At which biaxial strain in the (010) plane does the minimum direct gap of Mg2As2O7 (C2/m) reach 2.944 eV, within 0.010 eV? This is answered here by calculations with PBEsol in SIESTA. The runs were limited to -3, -1.5, 0, +1.5 and +3 %, and any answer has to be chosen from among these settings.

Run one is made at 0 %. It gives 2.820 eV. The value is below the target. One run alone does not show the direction, so we try −1.5 % next and obtain 2.885 eV. Drawing a straight line through the last two points gives about −2.9 % for the target. The nearest setting we can use is −3 %. It gives 2.940 eV. This meets the target within the tolerance, and the search stops after three runs.